The question addressed by these MACE-MPA-0 calculations in MACE 0.3.16 is at which strain along [010] under uniaxial stress the transverse strain of Ni3PdSi4 (Pm) equals 0.407 %, within a tolerance of 0.090 %. Runs can be performed at -2.4, -1.2, +1.2 and +2.4 %, and at no settings in between.

The first run, at +2.4 %, gives −0.913 %. At this point the result is too low. It is known that a crystal that is stretched in one direction usually shrinks across it. This points the search toward −1.2 %, where the value is 0.459 %. The result lies within the tolerance, and the search is complete after two runs. Between the runs, the value would equal 0.407 % exactly at roughly −1.06 %, by interpolation.